### The mean nearest-neighbour distance of GaInAs2 (P3m1) as the biaxial strain in the (11-20) plane is varied

We want to know the biaxial strain in the (11-20) plane for which the mean nearest-neighbour distance of GaInAs2 (P3m1) comes to 2.56 Å within 0.01 Å. Calculations with PBE, carried out in GPAW, will tell us. You are limited to the settings -1.5, 0, +1.5 and +3 %, and no runs can be made at values in between.

We begin with a run at −1.5 %, which gives 2.54 Å. Since the value is too low and stretching a crystal usually moves its atoms apart, there is no need to test settings on the other side. The next run, at 0 %, produces 2.56 Å. This result is within the tolerance, which completes the search.